Finding the biaxial strain in the (100) plane at which ReW (Cmmm) reaches a target mean nearest-neighbour distance

We sought the biaxial strain in the (100) plane at which the mean nearest-neighbour distance of ReW (Cmmm) reaches 2.7267 Å, within 0.0008 Å, using SevenNet-l3i5 calculations in SevenNet 0.13.0. Only the settings -2, -1, 0, +1 and +2 % are accessible in the present set of runs.

The first run, at +1 %, gives 2.7322 Å.

At this stage the result was too high. It is known that stretching a crystal usually moves its atoms apart, so 0 % was chosen next, giving 2.7272 Å.

No further settings were tried, as this value falls within the tolerance. The search thus required two runs.